The question is which of 8 crystals of space group R-3m has a mean nearest-neighbour distance of 2.71 Å. A tolerance of 0.02 Å is allowed. Each candidate is calculated one at a time with LDA in SIESTA.

The mean atomic mass is known for all candidates. The table gives it.

| candidate | mean atomic mass (u) |
|---|---|
| CaHfN2 | 62 |
| AgSn2As2 | 99 |
| Al4AgRhRu2 | 65 |
| HfIN | 106 |
| KYF4 | 34 |
| ZrAg | 100 |
| KCd4P3 | 73 |
| Sb2S3 | 68 |

We limit the rule to crystals of space group R-3m. For these, earlier results show that a higher mean atomic mass mostly means a larger mean nearest-neighbour distance. The next candidate is chosen accordingly.

The search begins with CaHfN2. It gives 2.27 Å.

The value is too low. We choose ZrAg, whose mean atomic mass is higher, at 100 u. It returns 2.93 Å.

The value is too high. We choose Sb2S3, whose mean atomic mass is lower, at 68 u. It returns 2.72 Å.

This crystal fits. The search is complete after three runs.